Among 13 crystals of four elements, we want one with a longitudinal speed of sound of 3.18 km/s, give or take 0.10 km/s. The calculations use MACE-MPA-0 in MACE 0.3.16 and treat one candidate per run.

The following table gives the mean nearest-neighbour distance for each candidate, as obtained in earlier calculations.

| candidate | mean nearest-neighbour distance (Å) |
|---|---|
| LaInRh2Pb (I4mm) | 2.801 |
| YAl2InO6 (R3) | 1.998 |
| Al2Ga5As5P2 (R3m) | 2.440 |
| AlInSn2O6 (R3) | 2.025 |
| AlGa2As2N (Pm) | 2.197 |
| Na2TaNbO6 (P4/m) | 2.109 |
| Al3GaP2N2 (Pm) | 2.044 |
| Ca12SiSn3O4 (Im-3m) | 2.623 |
| Ti3Co3Si2Ge (P-6) | 2.426 |
| Zn2SiGeP4 (Pc) | 2.312 |
| Mg8TeSe3S4 (P3m1) | 2.529 |
| Ti2Nb2MoC5 (R-3m) | 2.195 |
| MgSnSeC (Amm2) | 2.285 |

To choose the next candidate, the workflow relies on earlier results for crystals of four elements: in these, a larger mean nearest-neighbour distance mostly comes with a lower longitudinal speed of sound. The search begins with AlGa2As2N, whose longitudinal speed of sound is 4.86 km/s. The result is above the target. We move to a crystal with a larger mean nearest-neighbour distance, Mg8TeSe3S4 at 2.529 Å, and obtain 5.10 km/s. Here the rule of thumb fails: the result for Mg8TeSe3S4 lies further from the target. The mean nearest-neighbour distance is only part of the picture, and the search continues. Since the value is too high, we pick LaInRh2Pb, whose mean nearest-neighbour distance is larger at 2.801 Å. The calculation gives 3.21 km/s. This is the crystal the search was looking for.